Which of 9 crystals of space group R-3m that contain nitrogen has an effective hole mass of 0.61 mₑ, to within 0.01 mₑ? To answer this, the effective hole mass is calculated for one candidate at a time, with PBEsol in VASP 6.6.1.

Earlier calculations give the minimum direct gap for every candidate, as set out in the following table.

```json
[
  {"candidate": "ZrSi5N8", "minimum direct gap (eV)": 1.486},
  {"candidate": "AlBN2", "minimum direct gap (eV)": 3.442},
  {"candidate": "Y2Al5N7", "minimum direct gap (eV)": 1.373},
  {"candidate": "GeSn5N8", "minimum direct gap (eV)": 0.301},
  {"candidate": "HfSi5N8", "minimum direct gap (eV)": 1.774},
  {"candidate": "CaCN2", "minimum direct gap (eV)": 4.268},
  {"candidate": "Sc5Al3N8", "minimum direct gap (eV)": 1.454},
  {"candidate": "Al4GaN5", "minimum direct gap (eV)": 4.057},
  {"candidate": "Al4InN5", "minimum direct gap (eV)": 3.229}
]
```

Within crystals of space group R-3m that contain nitrogen, earlier calculations suggest that a larger minimum direct gap usually comes with a larger effective hole mass. That tendency guides which candidate is tried next.

For the first candidate, Al4InN5, the effective hole mass comes out at 0.64 mₑ. The result is above the target. We therefore move to a smaller minimum direct gap and take HfSi5N8 (1.774 eV), which gives 0.61 mₑ. That matches the target, 0.61 mₑ, and the search ends here.